Search over biaxial strain in the (001) plane for a chosen maximum zone-centre phonon frequency without LO shift of Ba2ZrPbO6 (P4/mmm)

This search sought the biaxial strain in the (001) plane giving Ba2ZrPbO6 (P4/mmm) a maximum zone-centre phonon frequency without LO shift of 704.9 cm⁻¹, within 2.0 cm⁻¹. All runs used PBEsol with the unnamed code. Runs were possible only at -1.2, 0, +1.2 and +2.4 %.

Run 1 was made at 0 % and gave 692.8 cm⁻¹. Too low, but one point did not fix the direction. A second run at +2.4 % gave 717.2 cm⁻¹. From a straight line through the last two points, the target lay at about +1.2 %. A run at the nearest available setting, +1.2 %, returned 705.6 cm⁻¹. The result fell inside the tolerance, so no further runs were made. The search took three runs.